The aim is to find the strain along [0001] under uniaxial stress that brings the transverse strain of GaInSbAs (R3m) to 0.453 %, within a tolerance of 0.060 %. The calculations are carried out with PBEsol in VASP. It should be recorded that runs were possible at -2, -1, +1 and +2 % and at no other settings.

The initial run at −1 % returned 0.274 %. The present result is too low, and because a crystal that is stretched in one direction usually shrinks across it, the appropriate side of the range is clear. The next run, at −2 %, returned 0.558 %. The target of 0.453 % is bracketed by the results for −2 % and −1 %, which are neighbours among the available settings. Both miss the tolerance, so no setting is accepted. The result for −2 % is the closest, at 0.558 %. By linear interpolation the target would be reached at about −1.6 %.